At what biaxial strain in the (001) plane is the density of FeSb (Cmcm) equal to 8.946 g/cm³, within 0.010 g/cm³? PBEsol calculations in VASP give the answer. The available settings are -2.4, -1.6, -0.8 and 0 %, and no others can be run.

The search starts at 0 %, with a result of 8.774 g/cm³. The value so far is too low. Since stretching a crystal usually lowers its density, the next setting is -0.8 %. It gives 8.863 g/cm³. By a straight line through the last two points, the target lies at about -1.55 %. -1.6 % is the nearest setting and gives 8.948 g/cm³. That result is close enough to 8.946 g/cm³. The search stops after three runs.